## Selection from crystals that contain gallium by volume per atom

This search looked among 10 crystals that contain gallium for one with a volume per atom of 19.78 Å³, within 0.70 Å³, calculating one candidate after another with r2SCAN+D4 in VASP. For all candidates the mean atomic mass was known in advance:

| candidate | structure | mean atomic mass (u) |
|---|---|---|
| GaInSb2 | P-4m2 | 107.0 |
| Al2GaAs2P | Imm2 | 50.8 |
| GaN | wurtzite | 41.9 |
| GaSb3Te2Se4 | Cm | 100.6 |
| AlGa3BiAs3 | Amm2 | 83.7 |
| GaS | rock salt | 50.9 |
| GaB3N4 | Imm2 | 19.8 |
| Ga2InP3 | P6_3mc | 57.9 |
| Ga2SbP | P3m1 | 73.0 |
| GaAgO2 | R-3m | 52.4 |

Earlier results for crystals that contain gallium showed that those with a higher mean atomic mass mostly had a larger volume per atom. This guided the choice of candidates. The first candidate was GaN, with a volume per atom of 11.32 Å³. This was too low, so a crystal with a higher mean atomic mass came next: Ga2SbP, whose mean atomic mass was 73.0 u. It gave 24.09 Å³. A straight line through the last two results put the target at a mean atomic mass of about 62.5 u. Of the candidates left, Ga2InP3 came nearest, at 57.9 u, and gave 21.78 Å³. A linear estimate from the last two results pointed to a mean atomic mass of about 44.8 u. The nearest remaining candidate was Al2GaAs2P (50.8 u), which gave 21.76 Å³. The search ended without a match. From the results so far and the rule that guided the search, the wanted crystal was expected to have a mean atomic mass between 41.9 u and 50.8 u, but none of the untried candidates fell in that range. The closest result was that of Al2GaAs2P, at 21.76 Å³.